## Biaxial strain in the (001) plane and the effective hole mass of HfTiO4 (I-4m2)

This section asks one question. What biaxial strain in the (001) plane gives HfTiO4 (I-4m2) an effective hole mass of 2.11 mₑ, within 0.06 mₑ? Runs with PBEsol in CP2K 2026.2 settle it. Only the settings -2.4, -1.2, 0, +1.2 and +2.4 % are available for runs.

First, a run at 0 %. It gives 2.51 mₑ. The result exceeds the target. We need a second point to find the direction. At +1.2 % we get 2.29 mₑ. Drawing a straight line through the last two results gives about +2.2 %. The run at +2.4 %, the nearest setting, yields 2.15 mₑ. This meets the target of 2.11 mₑ within the tolerance. The search ends after three runs.

All runs described above are listed here in order.

```
strain (%)  hole mass (mₑ)
0                     2.51
1.2                   2.29
2.4                   2.15
```